# Which pressure gives the wanted density for ZrTiPb2O6 (P4/mmm)

The density of ZrTiPb2O6 (P4/mmm) should come to 8.296 g/cm³, within 0.020 g/cm³. The question is which pressure achieves this. Runs with PET-OMat-S in UPET are used to find out. The search is limited to 0, 2.5, 5 and 7.5 GPa. Runs cannot be made at any other setting.

The first run is at 0 GPa. It gives 7.941 g/cm³. So far the result is too low. Since pressure raises the density, the search moves to 5 GPa. That run gives 8.175 g/cm³.

The last two runs define a straight line. It meets the target near 7.6 GPa. The run is made at 7.5 GPa, the nearest setting, and gives 8.283 g/cm³. The result meets the target of 8.296 g/cm³ within the tolerance. The search stops after three runs.